Which biaxial strain in the (0001) plane brings the strain normal to the plane of GaIn3SbAs3 (R3m) to 0.307 %, within 0.060 %, was established by successive MACE-MPA-0 calculations with MACE. Only the settings -1, -0.5, +0.5 and +1 % can be examined, as the runs are restricted to these values.

The value obtained at +0.5 %, the starting point, is -0.317 %. It is known that a crystal that is stretched in a plane usually gets thinner across it. As the result so far was too low, the search continued with -1 %, yielding 0.656 %. From the last two runs, a linear estimate puts the target at roughly -0.46 %. The closest setting that can be used is -0.5 %, where the value is 0.325 %. That result falls within the tolerance, which brought the search to an end.